## Which biaxial strain in the (0001) plane gives the wanted maximum zone-centre phonon frequency without LO shift for Cs2ClF (R-3m)

Target: a maximum zone-centre phonon frequency without LO shift of 164.4 cm⁻¹ for Cs2ClF (R-3m), within 0.7 cm⁻¹. The setting to vary is the biaxial strain in the (0001) plane. All runs use PBEsol in Quantum ESPRESSO. Settings are fixed in advance. They are -1.2, 0, +1.2 and +2.4 %, and runs are possible at these only.

First run: at 0 %, the value is 173.4 cm⁻¹.

That is too high. The direction is not yet known. A second run goes at +2.4 %. It gives 164.3 cm⁻¹. This lies within the tolerance. The search took two runs.